The task is to find, among 15 crystals of three elements, one with a longitudinal speed of sound of 3.236 km/s within 0.200 km/s. The longitudinal speed of sound is calculated with PET-OMat-S in UPET 0.3.1, candidate by candidate.

Known mean nearest-neighbour distance of the candidates, from earlier calculations:

| candidate | mean nearest-neighbour distance (Å) |
|---|---|
| CaCdSn2 (P4/mmm) | 3.329 |
| GaAlN2 (R3m) | 1.918 |
| Mn4In5Ni (P4/mmm) | 2.826 |
| Mg2VO3 (Immm) | 2.133 |
| Al4CuRh5 (P4/mmm) | 2.562 |
| Si5Sn2C3 (Cm) | 2.032 |
| PtGeO2 (R-3m) | 2.064 |
| Ni2SiGe (Pmn2_1) | 2.326 |
| TiNb2N3 (P2/m) | 2.167 |
| ZrVO4 (Pc) | 1.937 |
| Al6InN7 (R-3m) | 2.066 |
| TiNb3N4 (Pmm2) | 2.194 |
| Li2FeTe2 (P-4m2) | 2.730 |
| Mg6Te5Se (C2/m) | 2.881 |
| Zr3CN2 (P6_3/mmc) | 2.303 |

Earlier results show that for crystals of three elements the mean nearest-neighbour distance and the longitudinal speed of sound mostly move in opposite directions: a larger mean nearest-neighbour distance, a lower longitudinal speed of sound. The choice follows this rule. We start with TiNb2N3. Its longitudinal speed of sound comes out as 7.430 km/s. This is too high, so next is a crystal with a larger mean nearest-neighbour distance: Mg6Te5Se, with 2.881 Å. It gives 4.458 km/s. A straight line through the last two results puts the target at a mean nearest-neighbour distance of about 3.175 Å. Of the remaining candidates, CaCdSn2 comes nearest (3.329 Å) and gives 3.300 km/s. The target of 3.236 km/s is met, and the search ends with this crystal.